# Tuning the maximum zone-centre phonon frequency without LO shift of HfSnSe2S2 (P2/m) by biaxial strain in the (100) plane

We look for the biaxial strain in the (100) plane that brings the maximum zone-centre phonon frequency without LO shift of HfSnSe2S2 (P2/m) to 313.01 cm⁻¹, to within 2.00 cm⁻¹, with PBE+D3(BJ) calculations run in VASP 6.6.1. You can run the calculation at -1.5, 0, +1.5 and +3 %, but at no other setting.

We start at 0 % and obtain 303.26 cm⁻¹. The result is below the target, and the direction to move is not yet known. A run at +3 % gives 281.55 cm⁻¹.

A straight line through the last two results points to roughly -1.3 %. We take -1.5 %, the nearest setting available, and get 312.92 cm⁻¹. That meets the target 313.01 cm⁻¹ within the tolerance. Search complete after three runs.